Which pressure brings the volume per atom of TiRu (CsCl type) to a set value

Using PBE in GPAW 26.7.0, we calculate the volume per atom of TiRu (CsCl type) at several values of the pressure until it reaches 14.23 Å³, within 0.02 Å³. Calculations are available only at 0, 2, 4 and 6 GPa, so the answer has to be chosen from among these settings.

At 4 GPa, the first run gives a value of 14.36 Å³.

We know that pressure lowers the volume per atom. With the value so far too high, this tells us to continue with 6 GPa, and that run yields 14.24 Å³. That is close enough to the target, and the search is complete after two runs.